This part of the data set asks at which biaxial strain in the (0001) plane the Fermi velocity of NiSb (NiAs type) reaches 6.445 ×10⁵ m/s, within 0.040 ×10⁵ m/s. The answer comes from calculations with PBE in SIESTA 5.4.2. The settings covered by the runs are -1.5, -0.75, 0, +0.75 and +1.5 %. No other settings can be checked with this data.

The first run, at 0 %, gives 6.031 ×10⁵ m/s. Since the value is too low and the direction is not yet known, a second run is made at -0.75 %. The result is 6.235 ×10⁵ m/s. A straight line through the last two runs reaches the target at about -1.52 %. The nearest available setting is -1.5 %, which gives 6.431 ×10⁵ m/s. The result is within the tolerance, so the search stops here.